Screening crystals of space group P2/m by density

The task is to find, among 14 crystals of space group P2/m, the one with a density of 6.319 g/cm³ within 0.300 g/cm³. Calculations with PBE in CP2K 2026.2 treat the candidates one by one.

The table below gives the known mean atomic mass for all candidates.

| candidate | mean atomic mass (u) |
|---|---|
| ZrNb3 | 92 |
| ZrHf2N2 | 95 |
| HfSi3O8 | 33 |
| Nb2PNO | 49 |
| V2PNO | 33 |
| WMoTeO9 | 46 |
| TlCu7O4 | 59 |
| NbW2Mo | 139 |
| WGe2SnO8 | 48 |
| ZrHfNb2S8 | 59 |
| NbMo | 94 |
| LuScBiP | 115 |
| Hf3SiO8 | 58 |
| ZrNb2N3 | 53 |

The search relies on a trend from earlier results for crystals of space group P2/m: where the mean atomic mass is higher, the density is mostly higher as well.

Starting with NbW2Mo, the search obtains 14.034 g/cm³.

Since the value lies above the target, the search picks Nb2PNO, whose mean atomic mass of 49 u is lower. It gives 4.588 g/cm³.

Too low. A candidate with a higher mean atomic mass follows, namely TlCu7O4 at 59 u, and yields 6.510 g/cm³.

This crystal meets the target of 6.319 g/cm³, so no further candidate follows.